Which biaxial strain in the (0001) plane gives Ta4CN (P31m) a strain normal to the plane of -0.39 % within 0.08 %? Runs with PBEsol in Quantum ESPRESSO 7.5 answer this. Of all settings, only -1, -0.5, +0.5 and +1 % can be used for runs.

First run at -0.5 % gives 0.39 %.

Current value: too high. Because a crystal that is stretched in a plane usually gets thinner across it, the search moves to +0.5 % and obtains -0.38 %. The search is complete after two runs, as this result lies within tolerance.